The volume per atom of Er2BiO2 (I4/mmm) is to be brought to 18.00 Å³, within 0.10 Å³, by a suitable choice of pressure. The calculations use MACE-MPA-0 in MACE 0.3.16. Only the settings 0, 4, 8 and 12 GPa are available for runs.

At 0 GPa, the first run yields 20.45 Å³. Here the value is too high, and pressure lowers the volume per atom. This points to 8 GPa as the next setting, which yields 18.66 Å³. The last two results, joined by a straight line, reach the target at about 10.9 GPa. A run at 12 GPa, the nearest setting, gives 17.93 Å³. This meets the target of 18.00 Å³ within the tolerance, and no further runs are needed.

For reference, all of these runs are collected in the following table in the order they were carried out.

| pressure (GPa) | volume per atom (Å³) |
|---|---|
| 0 | 20.45 |
| 8 | 18.66 |
| 12 | 17.93 |